**Search among films with (010) faces for a target work function**

We set out to find which of 12 films with (010) faces has a work function of 4.541 eV, within 0.030 eV, calculating the work function with PBE in the unnamed code for one candidate at a time.

Earlier calculations have already given the mean nearest-neighbour distance for every candidate, and these values are collected in the following table.

| candidate | crystal structure | film | mean nearest-neighbour distance (Å) |
|---|---|---|---|
| HfNbAl6(010) | C2/m | 3.9 Å | 2.665 |
| TiVSi4(010) | Amm2 | 3.5 Å | 2.451 |
| Nb2AsP(010) | Imm2 | 5.1 Å | 2.518 |
| Zr3HfO8(010) | Immm | 3.5 Å | 2.061 |
| In4AuPdSn4(010) | – | 12 Å, In at the surface | 2.837 |
| W2MoSi4Ge2(010) | Imm2 | 4.9 Å | 2.504 |
| Na2CoSnO4(010) | C2/m | 4.7 Å | 2.055 |
| TiPtSi(010) | Pnma | 9.5 Å | 2.470 |
| HfTi2(010) | C2/m | 9.2 Å | 2.814 |
| NiPdSi2(010) | P2_1/m | 5.1 Å | 2.289 |
| Mg3ZnIn2(010) | P-62m | 5.0 Å | 2.988 |
| Ta3CN2(010) | Amm2 | 18.4 Å | 2.077 |

Within films with (010) faces, earlier results show the mean nearest-neighbour distance and the work function moving in opposite directions for the most part, with a larger mean nearest-neighbour distance mostly meaning a smaller work function, and this informed the order of the search.

The first candidate was Nb2AsP(010), whose work function came out as 4.393 eV.

With the value below the target, we moved to TiVSi4(010), whose mean nearest-neighbour distance of 2.451 Å is smaller, and found 4.561 eV.

The search therefore stopped with this crystal as the one being looked for.